Which strain along [0001] under uniaxial stress gives MgB2 (P6/mmm) the wanted uniaxial stress

Runs with r2SCAN in the unnamed code are used to locate the strain along [0001] under uniaxial stress at which the uniaxial stress of MgB2 (P6/mmm) equals -5.05 GPa, within 0.40 GPa. Runs can be set up at -1.6, -0.8, +0.8 and +1.6 %. Intermediate settings are not possible.

The first calculation, at -0.8 %, yields -2.30 GPa. With the value too high, -1.6 % is taken next, since more stretching needs more tensile stress. Obtained: -4.79 GPa. That meets the target -5.05 GPa within tolerance. Search stopped after two runs.